### Finding the share of Te replaced by Se at which HgTe (zinc blende) reaches a target bulk modulus

The aim is the share of Te replaced by Se at which HgTe (zinc blende) has a bulk modulus of 51.8 GPa, to within 0.5 GPa. Calculations use Stillinger-Weber in LAMMPS. Only the settings 0, 25, 50, 75 and 100 % are available for calculation, and no values in between can be run.

First, 50 %: the run gives 46.4 GPa.

Too low, but the direction is not yet clear from a single run. A second run at 100 % gives 51.6 GPa.

That result is within the tolerance, and the search stops after two runs.